For Cu2SiS3 (Cmc2_1), at which biaxial strain in the (001) plane does the minimum direct gap come to 2.11 eV within 0.01 eV? This is settled by TASK calculations in GPAW. The crystal structures had been relaxed beforehand with HSE06. Worth bearing in mind that runs are limited to -3, -2, -1 and 0 %.

We begin at -3 %, which gives 1.93 eV. As the opening run used the end-most setting and the result was too low, the search can only go one way from here. -1 % gave 2.12 eV. This meets the target of 2.11 eV to within the tolerance, and the search ends.